The band gap of crystals of four elements compared with a target value

The task is to find, among 10 crystals of four elements, one with a band gap of 0.28 eV, to within 0.05 eV. Each candidate is calculated separately with revPBE in GPAW.

The mean atomic mass of each candidate is already known and is listed in the table below.

| candidate | structure | mean atomic mass (u) |
|---|---|---|
| HfNiRuSi2 | I-4m2 | 79 |
| Rb2KGaF6 | Fm-3m | 39 |
| Y2MgAu2Sn | P3m1 | 119 |
| Al2GaInN4 | P3m1 | 37 |
| ZnIn4HgS8 | F-43m | 70 |
| SiGePb2C4 | P3m1 | 70 |
| Ba2TiPbO6 | Fm-3m | 63 |
| SrCaSn2O6 | Fm-3m | 46 |
| InBSbAs | R3m | 81 |
| Al3GaSbAs3 | R3m | 62 |

For crystals of four elements, previous results suggest a simple guide: where the mean atomic mass is higher, the band gap is mostly smaller. The candidates are picked with this in mind.

The first calculation, for Rb2KGaF6, gives a band gap of 5.77 eV. Because this is too high, we try Y2MgAu2Sn, which has a higher mean atomic mass (119 u), and obtain 0.00 eV. The result falls short, and the next choice is HfNiRuSi2, whose mean atomic mass of 79 u is lower. It yields 0.00 eV. Because this is too low, we try SiGePb2C4, which has a lower mean atomic mass (70 u), and obtain 0.26 eV. The search ends with this crystal, after four runs.